We had 12 crystals of space group Cc and wanted one with a mean nearest-neighbour distance of 2.41 Å, give or take 0.02 Å. Each candidate took its own PET-OMat-S calculation in UPET, one after the other. What we knew going in was the mean atomic mass of each candidate, shown below.

| candidate | mean atomic mass (u) |
|---|---|
| Ga3P2N | 48 |
| YMg2VO6 | 28 |
| TaNbB2 | 74 |
| Ga3AlAs4 | 67 |
| Ga2Te3 | 104 |
| Cu2SiSe3 | 65 |
| Ga3Sb2N | 78 |
| Cu2SnS3 | 57 |
| Mg2ScVO6 | 24 |
| Ge2SnN4 | 46 |
| MgMnZnN3 | 31 |
| Hf3RuN2 | 111 |

Earlier work on crystals of space group Cc had shown that a higher mean atomic mass mostly meant a larger mean nearest-neighbour distance, so we chose accordingly.

1. We picked Ge2SnN4 to start with, and it came out at 1.88 Å.
2. With the result below the target, we chose Ga2Te3, which had a higher mean atomic mass at 104 u, and got 2.64 Å.
3. We drew a straight line through the last two points, which hit the target at a mean atomic mass of about 86 u. The closest remaining candidate was Ga3Sb2N (78 u), and it came out at 2.23 Å.

So this is where the search ended. From the results so far and the rule we followed, the crystal we wanted should have had a mean atomic mass between 78 u and 104 u, but none of the untried candidates fell in that range. The closest we got was Ga3Sb2N, at 2.23 Å, and that was after three runs.